This section searches 9 films with (010) faces for an ionisation energy of 4.37 eV, with a tolerance of 0.07 eV. The ionisation energy is calculated for each candidate in turn, with PBEsol in GPAW 26.7.0 with local orbitals.

The candidates and their band gap, as found in earlier calculations, are as follows.

\begin{tabular}{lrrr}
\hline
candidate & crystal structure & film & band gap (eV) \\
\hline
Zn2Cd3S5(010) & Cm & 7.9 Å & 1.9 \\
AlInP2(010) & Pmc2\_1 & 6.9 Å & 1.6 \\
Nb2O5(010) & Pmmn & 6.4 Å & 1.6 \\
Ge2BiSbTe5(010) & Cm & 6.0 Å & 0.6 \\
Bi2Sb2Te5Se(010) & Cm & 4.3 Å & 1.2 \\
SnSiO4(010) & Pc & 16.0 Å & 2.7 \\
Sn2PbO3(010) & P2\_1/m & 7.9 Å & 0.9 \\
BiSbTe4(010) & C2/m & 4.6 Å & 0.4 \\
Ga3SbAs2(010) & Imm2 & 18.6 Å & 0.6 \\
\hline
\end{tabular}

For films with (010) faces, earlier results suggest that the ionisation energy is mostly higher where the band gap is larger. The choice of candidates follows this trend.

The search starts with Nb2O5(010), whose ionisation energy comes out as 5.82 eV.

Too high, so Sn2PbO3(010) is tried next, with a smaller band gap of 0.9 eV. Its result is 4.38 eV.

The result for Sn2PbO3(010), 4.38 eV, meets the target, ending the search after two runs.